The question is which thickness of a film with (100) faces gives Al2O3 (C2/m) an ionisation energy of 6.818 eV, to within 0.010 eV. I answered it with PBEsol calculations in VASP 6.6.1. Runs are only available at 5.7, 11.5, 17.2 and 22.9 Å.

The first run, at 17.2 Å, gives 6.858 eV. Too high. With one point the direction is unclear, so a second run at 5.7 Å gives 7.026 eV. That made it worse, so the next run is at 22.9 Å on the other side, giving 6.811 eV. This is within the tolerance, and the search is done.